The aim was an in-plane stress of −2.5 GPa for AuPt (R-3m), to within 0.5 GPa, by adjusting the biaxial strain in the (0001) plane. The calculations used PET-OMAD-S in UPET. Please keep in mind that only -1.6, -0.8, +0.8 and +1.6 % can be computed. Intermediate settings are not accessible.

At +0.8 %, the calculation gives 2.0 GPa.

At this point the result is too high. It is known that more stretching needs more tensile stress, so the search moves to −1.6 %. This gives −5.5 GPa.

Drawing a straight line through the two most recent points puts the target near −0.64 %, so the next run is at −0.8 %, the closest setting available, and it yields −2.5 GPa.

This meets the target within the tolerance. The search is complete after three runs.